**Search for a given maximum zone-centre phonon frequency without LO shift in crystals of four elements**

Target: a maximum zone-centre phonon frequency without LO shift of 261.40 cm⁻¹, within 20.00 cm⁻¹, among 12 crystals of four elements. Candidates are computed in turn with PBEsol in VASP. The table lists the volume per atom of each candidate, as known from earlier calculations.

| candidate | structure | volume per atom (Å³) |
|---|---|---|
| AlGa3AsP3 | P3m1 | 20.81 |
| La2AlGaO6 | I4/m | 11.21 |
| Li2Mg2CS | P4mm | 15.72 |
| Sr4SnPbO8 | C2/m | 15.45 |
| Mg3Zn2CdSe6 | P3m1 | 25.21 |
| Tl2BiSbSe4 | C2/m | 28.13 |
| CsTiTlCl6 | P3m1 | 27.78 |
| ScAl2GaN4 | P-42m | 11.61 |
| ZrSiGeO6 | P2 | 18.26 |
| Na3SbAs2I2 | Fmm2 | 29.64 |
| KLaHf2O6 | I-42m | 13.36 |
| SrAg4Se2I2 | P4/mmm | 29.16 |

For crystals of four elements, earlier results suggest that the maximum zone-centre phonon frequency without LO shift is mostly lower where the volume per atom is larger, so the choice follows the volume per atom. First candidate: La2AlGaO6, with a maximum zone-centre phonon frequency without LO shift of 739.68 cm⁻¹. This is too high. The next candidate should have a larger volume per atom. Mg3Zn2CdSe6, at 25.21 Å³, gives 323.54 cm⁻¹. The linear estimate from the last two results is a volume per atom of about 27.30 Å³. The closest remaining candidate is CsTiTlCl6, at 27.78 Å³: 328.61 cm⁻¹. CsTiTlCl6 breaks the rule of thumb and moves away from the target. Since volume per atom is not all that counts, the search goes on. To come down, the next choice is Na3SbAs2I2, whose volume per atom of 29.64 Å³ is larger. It gives 261.69 cm⁻¹. That matches the target of 261.40 cm⁻¹, so this is the crystal sought, found after four runs.